For Ti3SiO8 (C2/m), we look for the biaxial strain in the (001) plane that gives a band gap of 1.994 eV (within 0.010 eV). Calculations with r2SCAN in Quantum ESPRESSO 7.5 will tell us. Before these calculations, each structure was relaxed with PBEsol. Our choice is limited to -2, -1, 0, +1 and +2 %. Any other setting is outside what we can compute.

Run one, at −2 %, gives 2.068 eV. We started at the extreme setting. The value was too high. So we can only move in one direction, and −1 % comes next. It gives 2.013 eV. That step helped, but not enough. We take the next one in the same direction, to +1 %. It returns 1.917 eV. The runs at −1 % and +1 % sit on either side of the target. A setting between them is next: 0 %. It gives 1.988 eV. This is close enough to the target of 1.994 eV. We stop here. An interpolation between runs puts exactly 1.994 eV at roughly −0.24 %.

The runs above are summarised below. Read the table from top to bottom to follow the order of work.

| strain (%) | band gap (eV) |
|---|---|
| −2 | 2.068 |
| −1 | 2.013 |
| 1 | 1.917 |
| 0 | 1.988 |